## Searching crystals that contain hafnium for a wanted formation energy

We search 9 crystals that contain hafnium for a formation energy of −1.40 eV/atom, within 0.06 eV/atom, using PBEsol calculations in Quantum ESPRESSO, one candidate after another. The table below lists the mean nearest-neighbour distance of every candidate, taken from earlier calculations.

```
candidate   structure  mean nearest-neighbour distance (Å)
HfC          P6_3/mmc                               2.2049
CaHfCd4Sb4       P2/m                               2.9200
HfHgO3           R-3c                               2.1138
Hf3CN2          P-3m1                               2.2526
HfSn            P2_13                               2.9093
Hf2ZnCuSi4      P-4m2                               2.5589
ZrHfTi4N6          Pm                               2.1341
HfTa2C3         P-3m1                               2.2365
HfCrN2           P3m1                               1.9796
```

Earlier results for crystals that contain hafnium show that those with a larger mean nearest-neighbour distance mostly have a higher formation energy, and this guides the choice.

Starting with CaHfCd4Sb4, the result is −0.19 eV/atom. Since the result is too high, we pick a crystal with a smaller mean nearest-neighbour distance, namely Hf3CN2 (2.2526 Å), and get −1.68 eV/atom. Since the result is too low, we pick a crystal with a larger mean nearest-neighbour distance, namely Hf2ZnCuSi4 (2.5589 Å), and get −0.53 eV/atom. After three runs, the search stops without a match. The results so far and the rule behind the search say that the wanted crystal should have a mean nearest-neighbour distance between 2.2526 Å and 2.5589 Å. None of the untried candidates falls in that range. The closest result was that of Hf3CN2, with −1.68 eV/atom.